## Finding the share of Ge replaced by Sb at which Ge3C (C2/m) reaches a target lattice parameter c

The goal is to find the share of Ge replaced by Sb that brings the lattice parameter c of Ge3C (C2/m) to 6.1349 Å, with a tolerance of 0.0050 Å. Each run is an r2SCAN calculation in the unnamed code. The available runs cover 0, 3.33, 8.33 and 16.67 %, and no other settings.

At 3.33 %, the first calculation gives 6.1568 Å. Too high so far. Since one run says nothing about the direction, we add a run at 16.67 %. It gives 6.2386 Å. Going this way made things worse. On the other side, at 0 %, the result is 6.1382 Å. This lies within the tolerance of the target, so no further runs are needed.